The target is an electron affinity of 3.367 eV ± 0.020 eV for MgCdTe2 (P3m1). The thickness of a film with (11-20) faces is varied, and each setting is evaluated with r2SCAN in the unnamed code. Calculations are available only at 4.6, 6.9, 9.1 and 11.4 Å.

The first run, at 6.9 Å, gave 3.237 eV. Being below the target, this value calls for a second run to show which way to go. At 4.6 Å, 2.998 eV was obtained.

This moved away from the target. The direction was therefore reversed, and 11.4 Å gave 3.446 eV. As the results at 6.9 Å and 11.4 Å fall on either side of the target, 9.1 Å was calculated next and gave 3.381 eV. This is within the tolerance of the target, and the search was ended after four runs.